## Finding the pressure that gives Sc2Sn2O7 (Fd-3m) a chosen mean nearest-neighbour distance

At what pressure does the mean nearest-neighbour distance of Sc2Sn2O7 (Fd-3m) reach 2.0493 Å, within 0.0020 Å? Calculations with rigid-ion Morse in LAMMPS 22 Jul 2025 answer this. Runs are possible only at 0, 3, 6 and 12 GPa.

The first setting tried is 12 GPa. It yields 2.0232 Å.

The result is too low, and pressure usually brings the atoms closer together. So 6 GPa is the next setting. It yields 2.0394 Å.

Assuming a straight line through the last two runs, the target falls at about 2.3 GPa. The nearest setting, 3 GPa, gives 2.0485 Å.

That is within the tolerance, so no further run is needed. Total: three runs.